**The defect formation energy of point defects in crystals that contain tin and the search for a match**

The task is to find which of 14 point defects in crystals that contain tin has a defect formation energy of 3.54 eV, give or take 0.30 eV. Each candidate is calculated in turn with PBE, using Quantum ESPRESSO. The starting point is the outward shift of the neighbours of each candidate, which earlier calculations have already supplied:

| candidate | crystal structure | defect | mean outward shift of neighbours (Å) |
|---|---|---|---|
| Si2Ge3SnN8 | Pm | Ge vacancy (site 2 of 3), cell of 27 atoms | 0.10 |
| Si2SnO6 | C2 | Si-on-Sn antisite, cell of 36 atoms | -0.32 |
| GeSn3O8 | Cmmm | O vacancy (site 1 of 3), cell of 23 atoms | 0.00 |
| Zr4Hf3Sn | Pmm2 | Hf vacancy (site 3 of 3), cell of 31 atoms | -0.01 |
| HfSnO4 | Cmmm | O vacancy (next to 1 Hf and 2 Sn), cell of 23 atoms | -0.05 |
| Si4GeSnN8 | Pm | Sn-on-Si antisite (site 3 of 4), cell of 28 atoms | 0.23 |
| LiRuSn4 | I4/mcm | Li-on-Sn antisite, cell of 24 atoms | -0.02 |
| SiSn | R3m | Sn vacancy (next to 1 Si and 3 Sn), cell of 31 atoms | -0.48 |
| Sn3N4 | Fd-3m | N vacancy, cell of 27 atoms | 0.00 |
| Rb2Sn2O3 | R-3m | Sn vacancy, cell of 27 atoms | 0.31 |
| Si3GeSn2N8 | Pm | Sn vacancy (site 2 of 2), cell of 27 atoms | 0.08 |
| SiGe4Sn3 | P3m1 | Ge vacancy (next to 3 Ge and 1 Si), cell of 31 atoms | -0.28 |
| Ta6InSn | Pm-3 | Sn vacancy, cell of 31 atoms | -0.09 |
| Si2Ge5Sn | R3m | Si-on-Ge antisite (site 4 of 5), cell of 32 atoms | -0.04 |

Among point defects in crystals that contain tin, a larger outward shift of the neighbours has mostly gone together with a higher defect formation energy in earlier results, and the search makes use of this.

Starting with the Li-on-Sn antisite in LiRuSn4, we find a defect formation energy of 0.44 eV.

This is too low, so the next candidate should have a larger outward shift of the neighbours: the Ge vacancy in Si2Ge3SnN8, with 0.10 Å. It gives 8.77 eV.

Too high, so we move to a smaller outward shift of the neighbours. The choice is the Hf vacancy in Zr4Hf3Sn, whose outward shift of the neighbours is -0.01 Å, and its result is 2.55 eV.

To bring the value up toward the target, we take the O vacancy in GeSn3O8, with a larger outward shift of the neighbours of 0.00 Å. Its result is 3.66 eV.

That result lies within the tolerance, which makes this crystal the one being sought. The search ends after four runs.